Exercise: the ionisation energy of InTe (single layer) as a function of the biaxial strain in its plane

Using GPAW and PW91, we search for the biaxial strain in its plane at which InTe (single layer) reaches an ionisation energy of 5.405 eV within 0.006 eV. Calculations are available only at the following settings: -1, 0, +1 and +2 %.

The first run, at 0 %, gives 5.471 eV.
This is too high. With one point we cannot tell which way to go, so a second run is made at −1 %. It gives 5.514 eV.
Drawing a straight line through the last two points gives an estimate of about +1.5 %. We run the nearest setting, +2 %, and get 5.402 eV.
This is within the tolerance, so the search ends.